The question addressed is which of 11 films that contain zinc has a band gap of 1.847 eV, within 0.090 eV. The band gap is calculated one candidate at a time with LDA in SIESTA 5.4.2.

Earlier calculations provide the mean nearest-neighbour distance of every candidate, as shown below.

| candidate | crystal structure | film | mean nearest-neighbour distance (Å) |
|---|---|---|---|
| ZnHgTeSe(11-20) | P3m1 | 8.5 Å | 2.53 |
| ZnF2(001) | rutile | 4.7 Å | 1.86 |
| Zn2GaNi4Si(110) | – | 8 Å, Si at the surface | 2.38 |
| Zn2SeS(010) | Pmc2_1 | 20.5 Å | 2.34 |
| ZnTe(110) | zinc blende | 13.1 Å | 2.59 |
| SrZnTe2(110) | – | 9 Å, Zn at the surface | 2.90 |
| ZnHgPd2(101) | – | 9 Å, Hg at the surface | 2.56 |
| LiZn(001) | Fd-3m | 8.9 Å | 2.52 |
| Mg3Zn2O5(0001) | – | 11 Å, Zn at the surface | 2.03 |
| Hf4ZnSn(010) | C2/m | 5.4 Å | 2.86 |
| ZrTiZn(001) | – | 11 Å, Zr at the surface | 2.73 |

Among films that contain zinc, a larger mean nearest-neighbour distance has mostly been found together with a smaller band gap in earlier results. The choice of the next candidate is guided by this.

A first calculation was made for ZrTiZn(001), giving 0.000 eV. Since the result was too low, Zn2SeS(010) was chosen next for its smaller mean nearest-neighbour distance of 2.34 Å. A value of 1.810 eV was obtained. Since this crystal meets the target, it is taken as the result of the search, which required two runs.